Which of the crystals of space group P6/mmm has the wanted maximum zone-centre phonon frequency without LO shift

Which of 14 crystals of space group P6/mmm has a maximum zone-centre phonon frequency without LO shift of 624 cm⁻¹, within 20 cm⁻¹? We answer this by calculating the maximum zone-centre phonon frequency without LO shift with SevenNet-l3i5 in SevenNet 0.13.0, one candidate after the other.

The following table gives the bulk modulus for each candidate, as obtained in earlier calculations.

| candidate | bulk modulus (GPa) |
|---|---|
| TiAl6Co6 | 165 |
| LaFe3Si2 | 136 |
| MgCo6Si6 | 192 |
| TiCo6Si6 | 212 |
| Ni3CuSn2 | 120 |
| ZrRu3B2 | 255 |
| LaRu3Pb2 | 127 |
| IrPb | 118 |
| AgRu3Si2 | 195 |
| SrHfCu10 | 110 |
| MgFeB4 | 237 |
| Ni3AuSn2 | 120 |
| FePdSn2 | 99 |
| FeCoSn2 | 113 |

For crystals of space group P6/mmm, earlier results suggest that the maximum zone-centre phonon frequency without LO shift is mostly higher when the bulk modulus is higher. The choice of candidates follows this trend.

We start with LaRu3Pb2, which gives 205 cm⁻¹.

Since the value is too low, we pick ZrRu3B2, whose bulk modulus is higher at 255 GPa. The calculation gives 622 cm⁻¹.

That settles it after two runs: this crystal is the one we were looking for.